We search 12 crystals of space group Pm for one with a density of 5.315 g/cm³, within 0.090 g/cm³. Each candidate is calculated in turn with PBE+D4 in CP2K.

For guidance, the table below gives the known mean atomic mass of each candidate.

| candidate | mean atomic mass (u) |
|---|---|
| GaInSbN | 80.08 |
| Al2GaInN4 | 36.82 |
| Al7GaAs8 | 53.62 |
| ZnCd3Te2Se2 | 101.97 |
| Cd3HgS4 | 83.26 |
| GaInSbAs | 95.31 |
| Cd3HgTe4 | 131.03 |
| Sb4TeSeS2I4 | 105.44 |
| Ga3InAs2P2 | 66.97 |
| Cd3HgSe4 | 106.71 |
| In6As5P | 91.21 |
| Al4Sb2AsP | 57.17 |

Earlier results for crystals of space group Pm show that those with a higher mean atomic mass mostly have a higher density. This guides the choice of candidates.

1. We start with Al2GaInN4, which gives 5.125 g/cm³.
2. The result is below the target. Next is Al7GaAs8, with a higher mean atomic mass of 53.62 u, which gives 3.886 g/cm³.
3. The result for Al7GaAs8 moved away from the target, against the rule of thumb. So the mean atomic mass is not all that counts. We continue the search. We need a higher value, so we choose ZnCd3Te2Se2 with its higher mean atomic mass of 101.97 u. It gives 5.602 g/cm³.
4. A linear estimate from the last two results places the target near a mean atomic mass of 93.88 u. The closest remaining candidate is GaInSbAs, with 95.31 u. It gives 5.494 g/cm³.
5. A straight line through the last two results puts the target at a mean atomic mass of about 84.27 u. Of the crystals left, Cd3HgS4 comes nearest, at 83.26 u, and gives 5.367 g/cm³.

So this is the crystal that matches the target of 5.315 g/cm³, and the search ends.